The question is at which biaxial strain in the plane normal to [110] the volume per atom of GaP (zinc blende) reaches 21.01 Å³, within 0.04 Å³. Calculations with r2SCAN in the unnamed code answer it. Each run must use one of the settings 0, +0.82, +1.56 and +2.36 %.

Run one is at 0 %. It gives 20.25 Å³.

The value so far is too low. It is known that stretching a crystal usually gives it more volume. The next setting is chosen on the side this points to. That setting is +1.56 %. It gives 20.74 Å³.

A straight line through the last two runs reaches the target at about +2.42 %. The nearest available setting is +2.36 %. It gives 20.99 Å³.

The tolerance is met. The search is complete after three runs.

The runs are summarized below. The rows follow the sequence of calculations.

| strain (%) | volume per atom (Å³) |
|---|---|
| 0 | 20.25 |
| 1.56 | 20.74 |
| 2.36 | 20.99 |